**Adjusting pressure to obtain a given minimum direct gap for SiGe3 (P-4m2)**

At which pressure does the minimum direct gap of SiGe3 (P-4m2) come to 1.21 eV, within 0.01 eV? I settle this with HSE06 calculations in VASP. The crystal structures were relaxed beforehand with PBEsol. The set of settings I can compute is fixed to 0, 2, 4, 6 and 8 GPa, and no other setting can be checked.

My first calculation is at 0 GPa, with a result of 1.26 eV. 2 GPa is my second choice: the first run sat at one end of the available settings and returned a value that was too high, so the remaining options all lie on one side. The run with 2 GPa gives 1.23 eV. I estimate the target at about 3.3 GPa with a straight line through the previous two runs. Running at 4 GPa, the nearest setting, I obtain 1.21 eV. This is within the tolerance, so I stop here.

The following table records each of the runs above, in the order in which they were made.

```
pressure (GPa)  minimum direct gap (eV)
0                                  1.26
2                                  1.23
4                                  1.21
```